Out of 15 crystals of three elements, one with an effective hole mass of 1.5 mₑ is sought, within 0.1 mₑ. Each candidate is calculated in turn with PBEsol in Quantum ESPRESSO. Relaxation of the structures was done earlier, using PBE. Known values of the minimum direct gap, from earlier calculations, are listed for each candidate below.

```
candidate  structure  minimum direct gap (eV)
Ti2N2O            Cc                      1.4
Rb3BrCl2       P-3m1                      4.4
MgZnSe2        P-4m2                      1.6
Al5GaN6           R3                      3.5
La2ZnO4         Cmce                      2.2
MgCO3           R-3c                      5.6
AlGa2As3        Imm2                      0.6
KIO3             R3m                      2.5
TiSn3S8         R-3m                      0.5
AlInS3      P6_3/mmc                      0.9
ZrTiO4       P-42_1m                      2.4
SiGe3O8           C2                      3.6
K2CuAs          Cmcm                      1.1
Ga3As2P         P3m1                      0.5
Al3As2P         P3m1                      1.9
```

The search relies on a trend seen in earlier results for crystals of three elements. Those with a larger minimum direct gap mostly have a larger effective hole mass.

For a start, MgZnSe2 is taken. Its effective hole mass is 0.3 mₑ. Too low. The search moves to a larger minimum direct gap and takes Al5GaN6 (3.5 eV). Its result is 0.7 mₑ. That is too low, so the next candidate has a larger minimum direct gap: Rb3BrCl2, with 4.4 eV. It gives 1.5 mₑ. The result meets the target value 1.5 mₑ. This crystal is the one sought, found after three runs.